This section looks among 11 sheets that contain gallium for one whose band gap lies within 0.040 eV of 2.363 eV. Each candidate was calculated in turn with r2SCAN+D3(BJ) in VASP 6.6.1.

I list below the mean nearest-neighbour distance of the candidates, as known from earlier calculations.

| candidate | form | mean nearest-neighbour distance (Å) |
|---|---|---|
| GaInS2 | turned 180°, S over In | 2.43 |
| GaInSeS | turned 180°, Se over In | 2.49 |
| Ga4In2Se3S3 | single layer | 2.41 |
| Ga4SeS3 | 2 layers | 2.35 |
| Ga2TeS | 2 layers | 2.46 |
| GaIn3Se2S2 | 2 layers | 2.49 |
| Ga2TeSe | parallel, Te over Se | 2.50 |
| Ga2In2Se3S | 2 layers | 2.51 |
| GaIn5Te3Se3 | single layer | 2.64 |
| GaInSe2 | parallel, Se over Ga | 2.56 |
| Ga4Se3S | single layer | 2.41 |

The choice was guided by earlier results for sheets that contain gallium, in which a larger mean nearest-neighbour distance mostly came with a smaller band gap.

A first calculation for GaInS2 gave 1.892 eV.

The value was too low. Ga4In2Se3S3 has a smaller mean nearest-neighbour distance (2.41 Å) and gave 2.325 eV.

With this result inside the tolerance, this crystal is the one sought, found after two runs.